We have 9 crystals that contain carbon and want one whose Debye temperature is 252.08 K, plus or minus 10.00 K. One candidate at a time, we calculate it with SevenNet-0 in SevenNet 0.13.0. We can start from what earlier calculations tell us, namely the volume per atom of each candidate:

```
candidate	structure	volume per atom (Å³)
Zr2Hf2C	P4/mmm	19.313
Sc3C2Cl	P-3m1	14.631
TiMoC	P3m1	12.834
TaNbC2	P-6	12.251
Hf2Ti2NbC4N	Imm2	11.300
Si7GeC8	P3m1	10.712
Zr6C5N	P-3m1	13.035
ZrC	rock salt	13.167
HfTiC	R3m	15.210
```

We can lean on what is known for crystals that contain carbon. There, those with a larger volume per atom have mostly shown a lower Debye temperature, and this guides the choice. So we try Zr6C5N first, and the Debye temperature is 644.18 K. We're over the target, so the next candidate should have a larger volume per atom. Zr2Hf2C has 19.313 Å³, and it comes out at 250.24 K. So this crystal is the match, and the search ends after two runs.